For Si2GeN4 (Pm), the question is which share of Si replaced by Sn gives a volume per atom of 14.95 Å³, within 0.20 Å³. Calculations with PBEsol, run in VASP, are used to answer it. Keep in mind that runs exist only for 0, 25, 50, 75 and 100 %, so the answer must be one of these settings.

A first calculation at 75 % yields 13.92 Å³. Too low so far. A second point is needed to see the direction, and the run at 100 % gives 14.83 Å³. This is close enough to 14.95 Å³ to stop, after two runs in total.